It is to be found which of 10 crystals of space group P6_3/mcm reaches a density of 7.91 g/cm³ to within 0.30 g/cm³. For this, PET-MAD-S 1.6 calculations in UPET are run on one candidate at a time.

The mean atomic mass of each candidate is already known and is listed below.

| candidate | mean atomic mass (u) |
|---|---|
| La5Pb3 | 165 |
| Li2CO3 | 12 |
| Zr5Bi4 | 144 |
| Zr5Sb4 | 105 |
| Ta5Si3 | 124 |
| Y5Si3Ge | 67 |
| W5Ge3 | 142 |
| Hf5Si3 | 122 |
| Y5Si3H | 59 |
| Nb5N6 | 50 |

The selection is guided by a trend seen in earlier results for crystals of space group P6_3/mcm: where the mean atomic mass is higher, the density is mostly higher as well.

A first calculation was made for Nb5N6, giving 7.43 g/cm³.

Since the result was too low, Y5Si3H was chosen next for its higher mean atomic mass of 59 u. A value of 4.49 g/cm³ was obtained.

Contrary to the rule of thumb, Y5Si3H gave a value further from the target, which shows that the mean atomic mass does not decide the matter alone. The search was then continued. Since the result was too low, Zr5Sb4 was chosen next for its higher mean atomic mass of 105 u. A value of 7.78 g/cm³ was obtained.

Since this crystal meets the target, it is taken as the result of the search, which required three runs.